At which pressure does the volume per atom of Ga2O3 (R-3c) come to 9.61 Å³, within 0.01 Å³? This is answered with calculations in VASP, using PBEsol. We can run calculations at the following settings only: 0, 1.5, 3 and 6 GPa.

The first run is at 0 GPa. It gives 9.74 Å³.

The current value is too high. From physics, pressure lowers the volume per atom. The search therefore moves to 1.5 GPa. This run gives 9.67 Å³.

A straight line through the last two runs reaches the target at about 2.8 GPa. The nearest available setting is 3 GPa. It gives 9.61 Å³.

This value is close enough to 9.61 Å³. The search ends after three runs.